Locating the biaxial strain in the (0001) plane at which PtSe2 (CdI2 type) attains a prescribed mean nearest-neighbour distance

For PtSe2 (CdI2 type), the aim is to find the biaxial strain in the (0001) plane at which the mean nearest-neighbour distance comes to 2.530 Å within 0.001 Å. Calculations with PBE+D3(BJ), carried out in VASP 6.6.1, settle the matter. The calculations, however, can be carried out only at the settings 0, +0.5, +1 and +1.5 %, and the answer must therefore be sought among these values.

We begin at +1.5 %, where the calculation gives 2.539 Å. It is known that stretching a crystal usually moves its atoms apart. With the current value too high, this fixes the side on which the search must continue, and the run with +0.5 % returned 2.530 Å. That is close enough to 2.530 Å, so no further run is needed.